The maximum zone-centre phonon frequency without LO shift of crystals of three elements and the choice of one crystal to match a target

Using PET-OMat-S in UPET 0.3.1, we calculated the maximum zone-centre phonon frequency without LO shift of one candidate at a time, looking among 9 crystals of three elements for a value of 647.5 cm⁻¹ within 10.0 cm⁻¹.

Before the search, we gathered the mean nearest-neighbour distance of each candidate from earlier calculations:

| candidate | mean nearest-neighbour distance (Å) |
|---|---|
| Ga3CoN (R3m) | 1.957 |
| Ga6AsP5 (C222) | 2.393 |
| ZrWO2 (P-6) | 2.162 |
| SnSO (P4/nmm) | 2.411 |
| SmPTe (P4/nmm) | 2.995 |
| AlRu2Mo3 (P4/mmm) | 2.719 |
| MnCuPd2 (Pmmm) | 2.658 |
| Zr2Hf3C5 (C2/m) | 2.327 |
| Ge12SnPb3 (Pm) | 2.557 |

For crystals of three elements, earlier results indicated that a larger mean nearest-neighbour distance mostly went with a lower maximum zone-centre phonon frequency without LO shift. We used this to choose among the candidates.

For the first candidate, SnSO, the calculation gave 589.5 cm⁻¹. The last value fell short of the target, so Zr2Hf3C5, with its smaller mean nearest-neighbour distance of 2.327 Å, was calculated next, giving 643.0 cm⁻¹. The value was close enough to 647.5 cm⁻¹, and the search stopped with this crystal.